A survey of films that contain chlorine for a prescribed electron affinity

The search covers 14 films that contain chlorine, of which one with an electron affinity of 3.43 eV, to within 0.10 eV, is required. Each candidate is calculated individually with HSE06@PBE in GPAW. The crystal structures had been relaxed beforehand with PBEsol.

Previous calculations supply the following values of the band gap for the candidates.

```
candidate           crystal structure                     film  band gap (eV)
Cs2HfCl6(111)                   Fm-3m                   17.9 Å          5.818
RbK2Cl3(110)                   I4/mmm                    6.3 Å          6.103
CaBrCl(111)                         –   8 Å, Br at the surface          6.244
BaCSNCl(010)                   P2_1/m                    4.6 Å          5.372
Cd2PCl(11-20)                       –    9 Å, P at the surface          1.670
BaCl2(10-10)                    P-62m                    6.9 Å          6.670
NaLiCl2(11-20)                   R-3m                    9.4 Å          5.919
ZnCl2(010)                     Pna2_1                    7.8 Å          5.278
CsSrCl3(110)                     Cmcm                    8.3 Å          6.106
RbCl(001)                   rock salt                    9.8 Å          6.050
GaCl2(001)                       Pnna                   14.2 Å          4.726
Cs2TeCl6(111)                   Fm-3m                   12.1 Å          3.503
Al2Ga2SbP2Cl3(100)                  –  10 Å, Sb at the surface          1.960
KTlCl2(10-10)                   P-3m1                   15.0 Å          4.612
```

In earlier results for films that contain chlorine, the band gap and the electron affinity mostly move in opposite directions, those with a larger band gap having a smaller electron affinity. This serves as a guide to the choice.

The first candidate is RbK2Cl3(110), for which the electron affinity comes out as 1.04 eV. The result lies below the target. A candidate with a smaller band gap is therefore selected, namely Al2Ga2SbP2Cl3(100), at 1.960 eV, and its calculation yields 3.44 eV. With this value, the crystal meets the target of 3.43 eV and the search is complete after two runs.